**Adjusting biaxial strain in the (100) plane to reach a chosen strain normal to the plane in PtSnS4 (C2/m)**

Target: a strain normal to the plane of -3.18 % for PtSnS4 (C2/m), within 0.30 %. To get there, the biaxial strain in the (100) plane is changed and each run is calculated in VASP 6.6.1 with PBE+D3(BJ). We can set up runs at -2, -1, +1 and +2 % and at no other setting.

First run at -2 %: 2.68 %. Current value too high. As a crystal that is stretched in a plane usually gets thinner across it, +1 % is the setting to try now. It gives -1.45 %. A straight line through the last two runs reaches the target at about +2.3 %. The nearest available setting is +2 %, which gives -2.98 %. Target reached, and the search ends after three runs.